I tried to identify which of 13 crystals that contain zirconium has a formation energy matching -1.537 eV/atom within 0.100 eV/atom. For this I ran r2SCAN calculations in VASP, one candidate at a time. From earlier calculations, I already knew the mean nearest-neighbour distance of each candidate. These values are listed here:

```
candidate           mean nearest-neighbour distance (Å)
ZrTi3Re8 (P3m1)                                    2.69
Zr3HfO8 (P-4m2)                                    2.07
ZrNbN2 (R-3m)                                      2.24
ZrHfGeO6 (P3m1)                                    2.09
ZrGe2SnO6 (Pm)                                     1.95
Zr2Ta5NbSi4 (Cmm2)                                 2.63
Zr7HfC5N3 (Cm)                                     2.31
ZrZn4SiGeSnN8 (P1)                                 1.89
ZrHf2NbSi4 (Pmm2)                                  2.66
ZrV4N5 (Immm)                                      2.04
ZrHfSn2O6 (P4/mmm)                                 2.23
Zr3As (P6_3/mmc)                                   3.00
ZrTiO4 (P-4m2)                                     1.99
```

Earlier results for crystals that contain zirconium show that those with a larger mean nearest-neighbour distance mostly have a higher formation energy. I used this to guide my choice.

1. I started with ZrHfGeO6, which gave -2.867 eV/atom.
2. This was too low, so I chose a crystal with a larger mean nearest-neighbour distance next: Zr2Ta5NbSi4, whose mean nearest-neighbour distance is 2.63 Å. It gave -0.639 eV/atom.
3. A linear estimate from the last two results pointed to a mean nearest-neighbour distance of about 2.41 Å. I picked Zr7HfC5N3, with 2.31 Å, as the closest remaining crystal and obtained -1.482 eV/atom.

This crystal matches the target of -1.537 eV/atom within the tolerance, which ended my search.